Finding the biaxial strain in the (0001) plane that gives SrMg2Sb2 (P-3m1) a chosen volume per atom

In this search, the setting that changes is the biaxial strain in the (0001) plane, and the goal is a volume per atom of 30.1 Å³ for SrMg2Sb2 (P-3m1), within 0.1 Å³. All runs use PBEsol in VASP. Only the following settings can be computed: -2, -1, 0, +1 and +2 %.

The first run, at 0 %, gives 29.7 Å³. The value so far is too low. Since stretching a crystal usually gives it more volume, the next setting to try is +1 %, on the side this points to. It gives 30.1 Å³. That result lies within the tolerance, and the search ends here, after two runs.